Identifying a crystal with a required minimum direct gap among crystals of three elements

Which of 12 crystals of three elements has a minimum direct gap of 2.0 eV within 0.1 eV? To answer this, candidates were calculated one after another using mBJ as implemented in VASP 6.6.1. Structural relaxation had been carried out with r2SCAN before the present calculations.

For all candidates, the mean atomic mass is available beforehand, as listed below.

| candidate | mean atomic mass (u) |
|---|---|
| Zn2HgS3 (R3m) | 71.3 |
| HfPbO3 (I4/m) | 86.7 |
| AlGa2Sb3 (Cm) | 88.6 |
| VAlO4 (Cmcm) | 23.7 |
| Zn4TeSe3 (P3m1) | 78.3 |
| V2Pb3O8 (C2) | 65.5 |
| Pb2TeS (P4/nmm) | 143.5 |
| Ga2InSb3 (Imm2) | 103.3 |
| Cs3TaO8 (I-42m) | 59.0 |
| Y3In4N7 (C2/m) | 58.9 |
| ZnHgSe2 (Pmn2_1) | 106.0 |
| Sc2Zr2O7 (Fd-3m) | 34.9 |

Earlier results for crystals of three elements show that those with a higher mean atomic mass mostly have a smaller minimum direct gap, and this trend was used to guide the choice of candidates.

We began with Zn4TeSe3, obtaining a minimum direct gap of 1.8 eV. Since the result is too low, a candidate with a lower mean atomic mass was selected, namely V2Pb3O8 (65.5 u), which gives 3.3 eV. A linear estimate from the two most recent results places the target near a mean atomic mass of 76.6 u. The nearest remaining candidate is Zn2HgS3, with 71.3 u, which yields 1.9 eV. This crystal is therefore the one sought, and the search ends here.